We searched for the biaxial strain in the (001) plane at which the density of AgRu5WMo (Amm2) equals 12.85 g/cm³ to within 0.02 g/cm³. All runs used PET-MAD-S 1.6 as implemented in UPET. Only the settings 0, +0.8, +1.6 and +2.4 % can be computed.

At +1.6 %, the first calculation gave 12.74 g/cm³. So far the result is too low. It is known that stretching a crystal usually lowers its density. The search therefore moves to 0 %. There the value is 12.97 g/cm³. A linear estimate from the last two runs places the target near +0.83 %. We used the nearest available setting, +0.8 %, and obtained 12.86 g/cm³. This lies within the tolerance of the target value. No further runs are needed.